# Tuning the change in volume per atom of Fe (bcc) by pressure

Task: find the pressure at which the change in volume per atom of Fe (bcc) reaches −0.946 %, within 0.100 %. Calculations with PBE in VASP 6.6.1 answer this. The available settings are 2, 4, 6 and 8 GPa, and nothing in between can be run.

The first run, at 8 GPa, gives −3.707 %. Already at an end of the range, the first run gave a value that is too low. That leaves settings on one side only. Next is 6 GPa, which gives −2.794 %. The last two results, joined by a straight line, point to about 2.0 GPa. At 2 GPa, the closest setting, the value is −0.947 %. Close enough to −0.946 %. The search stops after three runs.